Finding the thickness of a film with (010) faces that gives Ti3AlCu2 (Pmmn) the density of states near the Fermi level we want

We run Quantum ESPRESSO 7.5 with LDA on Ti3AlCu2 (Pmmn) and change the thickness of a film with (010) faces until the density of states near the Fermi level lands on 0.86 states/eV per atom, within 0.02 states/eV per atom. Here the calculations cover 4.2, 8.3, 12.5 and 16.7 Å and no other settings.

At 16.7 Å, our first calculation gives 0.81 states/eV per atom. Starting at an end of the range, we get a value that is too low. That leaves one direction to search in. 8.3 Å comes next and gives 1.01 states/eV per atom. With the target trapped between 8.3 Å and 16.7 Å, we run 12.5 Å next, which gives 0.87 states/eV per atom. That falls inside the tolerance around the target, and we are done after three runs.